Tuning the strain along [0001] under uniaxial stress to reach a chosen mean nearest-neighbour distance in SiC (wurtzite)

Take SiC (wurtzite). We change its strain along [0001] under uniaxial stress until the mean nearest-neighbour distance is 1.891 Å, within 0.001 Å. The calculations are non-SCC DFTB, done in DFTB+. Nothing between the listed points is computed. The available settings are -1.5, -1, -0.5 and 0 %.

The search begins at 0 %, which gives 1.898 Å. Right now we are too high. From physics, stretching a crystal usually moves its atoms apart. So the next run should use −0.5 %. That run gives 1.897 Å. That step went the right way, but not far enough. So we go further, to −1 %. It gives 1.891 Å. This meets the target 1.891 Å within the tolerance. No more runs are needed.